Which of 12 crystals of two elements has a shear modulus of 23 GPa? A deviation of up to 3 GPa is accepted. The shear modulus is computed with SevenNet-0 in SevenNet, for one crystal after another. The table below gives the known volume per atom of each candidate. The values are taken from earlier calculations.

| candidate | structure | volume per atom (Å³) |
|---|---|---|
| Fe3Co7 | Amm2 | 10.988 |
| Hf2Co | I4/mcm | 17.874 |
| TaAl | P4/mmm | 16.683 |
| GdCd2 | cubic Laves | 24.804 |
| ZnO | wurtzite | 12.411 |
| Hf8C5 | R-3m | 15.262 |
| Mg3P2 | P-3m1 | 19.644 |
| MoB3 | R-3m | 9.247 |
| InP | zinc blende | 26.426 |
| CoGe | P2_13 | 12.580 |
| NiGe2 | fluorite | 15.834 |
| GaP | zinc blende | 20.882 |

Earlier results for crystals of two elements show that those with a larger volume per atom mostly have a lower shear modulus. This guides the choice of candidates. Candidate one is MoB3. It yields 110 GPa. Since the value is too high, the next crystal needs a larger volume per atom. GdCd2 has a volume per atom of 24.804 Å³. Its calculated value is 14 GPa. The value is too low. Mg3P2 is calculated next, because its volume per atom of 19.644 Å³ is smaller. The result is 29 GPa. A straight line through the last two results puts the target at a volume per atom of about 21.708 Å³. Among the remaining candidates, GaP comes nearest, at 20.882 Å³. It gives 27 GPa. The search ends without a match. The results so far and the search rule place the wanted volume per atom between 20.882 Å³ and 24.804 Å³. None of the untried candidates has a value in that range. The closest result was for GaP, with 27 GPa.